**Worked example: the biaxial strain in the (10-10) plane at which ZnS (wurtzite) reaches a given density**

At what biaxial strain in the (10-10) plane does the density of ZnS (wurtzite) reach 4.16 g/cm³, to within 0.01 g/cm³? We answer this with calculations using PET-MAD-S 1.6 in UPET 0.3.1. Only the settings -0.75, 0, +0.75 and +1.5 % can be computed. Intermediate values are not available.

At 0 % the calculation gives 4.13 g/cm³. Our value is too low at this stage. Since stretching a crystal usually lowers its density, the next setting to try is -0.75 %, and it gives 4.16 g/cm³. This meets the target of 4.16 g/cm³ within the tolerance, and the search ends after two runs.